The task is to find the pressure at which LuIn2Bi2As (P-6m2) has a mean nearest-neighbour distance of 2.758 Å, to within 0.001 Å. The answer is sought through PET-MAD-S 1.6 calculations in UPET. Calculations are available at the following settings only: 0, 0.5, 1 and 1.5 GPa.

The search begins at 0 GPa, which gives 2.768 Å. It is known that pressure usually brings the atoms closer together. With the current value too high, the appropriate next setting is therefore 0.5 GPa, giving 2.758 Å. This falls within the tolerance of the target, so the search ends.